Here I try to find, out of 9 crystals of three elements, one whose volume per atom is 14.159 Å³ within 0.200 Å³. Each candidate is calculated separately with PBEsol in Quantum ESPRESSO. The table gives the known mean atomic mass of each candidate.

| candidate | structure | mean atomic mass (u) |
|---|---|---|
| Fe2Ni4Pt3 | C2/m | 103.5 |
| MnAlFe2 | Heusler | 48.4 |
| TiWSi2 | Pmc2_1 | 72.0 |
| Si3Ge3N8 | Imm2 | 29.6 |
| Ti2SeS | P2_1/c | 51.7 |
| Al3CoRh2 | P-3m1 | 57.6 |
| CaAl2O4 | P2_1/m | 22.6 |
| AgNbO3 | C2/m | 49.8 |
| RuWGe2 | Heusler | 107.5 |

Among crystals of three elements, those with a higher mean atomic mass have mostly shown a larger volume per atom in earlier results. I relied on this when selecting candidates.

Starting with Fe2Ni4Pt3, I obtain a volume per atom of 12.289 Å³. Too low, so next comes RuWGe2 with a higher mean atomic mass of 107.5 u, giving 14.249 Å³. It matches the target of 14.159 Å³, so the search ends with this crystal.